### Change in volume per atom of ZnO (wurtzite) as a function of pressure

At what pressure does the change in volume per atom of ZnO (wurtzite) come to −2.966 %, within 0.200 %? To answer this, we carried out LDA calculations with GPAW. Runs could be performed only at 2, 4, 6 and 8 GPa.

At 8 GPa, the first calculation yields −4.352 %. Because the first run was made at an extreme setting and its value came out too low, the search can move in one direction only. With 4 GPa, the result is −2.288 %.

A straight line through the last two runs reaches the target at about 5.3 GPa. The nearest available setting is 6 GPa, which gives −3.349 %. No available setting meets the tolerance. The results for 4 GPa and 6 GPa, which are neighbours, bracket the target of −2.966 %, and of the two, 6 GPa comes closest with −3.349 %. Linear interpolation puts the target at about 5.3 GPa.